Identifying a candidate with the required maximum zone-centre phonon frequency without LO shift among crystals of three elements

The aim is to find which of 11 crystals of three elements has a maximum zone-centre phonon frequency without LO shift of 635 cm⁻¹, to within 20 cm⁻¹. The maximum zone-centre phonon frequency without LO shift is calculated for one candidate at a time with PET-MAD-S 1.6 in UPET 0.3.1. The candidates, with their previously known mean atomic masses, are these:

| candidate | mean atomic mass (u) |
|---|---|
| Al5As4P (R3m) | 46.56 |
| HfTi2C3 (I4/mmm) | 51.71 |
| HfPtGe2 (Pmn2_1) | 129.71 |
| GaIn2Sb3 (I-4m2) | 110.77 |
| W4Si5Ge3 (Cm) | 91.14 |
| Ta3V7C6 (P-62m) | 60.72 |
| HfSO (P2_13) | 75.52 |
| Li3AuF4 (I4/mmm) | 36.72 |
| ScTiH4 (R-3m) | 16.14 |
| Cd7Se5S2 (Immm) | 88.99 |
| Al7GaP8 (Pm) | 31.65 |

In earlier work on crystals of three elements, those with a higher mean atomic mass were mostly found to have a lower maximum zone-centre phonon frequency without LO shift. Candidates are picked with this in mind. W4Si5Ge3 is taken first, and its maximum zone-centre phonon frequency without LO shift is 412 cm⁻¹. With the value below the target, a candidate with a lower mean atomic mass is needed, and Ta3V7C6 (60.72 u) gives 627 cm⁻¹. This is the crystal that was sought, and the search ends here.